Objective: the pressure at which Al4Cu (Ccce) has a lattice parameter a of 5.33 Å, to within 0.01 Å. Method: PBEsol as implemented in the unnamed plane-wave code. Calculations are available only at the following settings: 0, 2.5, 5, 7.5 and 10 GPa.

The first setting, 7.5 GPa, yields 5.37 Å.

It is known that pressure usually shortens the lattice parameters. As the value so far is too high, the search moves to 10 GPa, which gives 5.33 Å. The target of 5.33 Å is thus reached within tolerance after two runs.